Which of 10 crystals of space group C2 has a band gap of 1.17 eV, within 0.20 eV? To answer this, the band gap is computed for each candidate in turn, with LDA in GPAW. The crystal structures were relaxed beforehand with PBE, a different method from the one used for these values.

For each candidate, the mean atomic mass is known in advance. The values are:

| candidate | mean atomic mass (u) |
|---|---|
| Na2BiSbO4 | 55.1 |
| GaIn10Sn | 111.4 |
| LaScSi2O7 | 32.0 |
| Al2Ga2Sb3As | 79.2 |
| Ta4AsP3 | 111.5 |
| In2AsPO8 | 38.6 |
| Li2HfWO6 | 47.2 |
| Al3As2PO12 | 25.2 |
| Li6TaNbO16 | 23.8 |
| Si3SnO8 | 27.6 |

Earlier results for crystals of space group C2 show that a higher mean atomic mass mostly goes with a smaller band gap. This tendency guided the choice of candidates. The first candidate is Si3SnO8, with a calculated band gap of 3.29 eV. This result is too high, so a crystal with a higher mean atomic mass is taken next: Na2BiSbO4, with 55.1 u. It gives 1.14 eV. As the result lies within the tolerance, the search ended with this crystal.